## Finding the share of O replaced by Te that gives SrO (rock salt) a wanted volume per atom

Here we search for the share of O replaced by Te that gives SrO (rock salt) a volume per atom of 30.845 Å³, within 0.800 Å³, using PBEsol in VASP. The choice is limited to 0, 25, 50, 75 and 100 %, the only settings at which runs can be made.

The first run, at 25 %, gives 23.219 Å³. We are too low, and a single run says nothing about the direction. So we also run at 50 %, which gives 28.390 Å³.

Right direction, but not far enough. The next run, at 100 %, gives 36.181 Å³. A linear estimate from the last two runs points to about 66 %, so we run at 75 %, the closest setting, and get 32.634 Å³. No setting hits the target. The neighbours 50 % and 75 % give results on either side of 30.845 Å³, but neither is within the tolerance. The closer one is 75 %, with 32.634 Å³. A straight line between the two reaches 30.845 Å³ at about 64 %.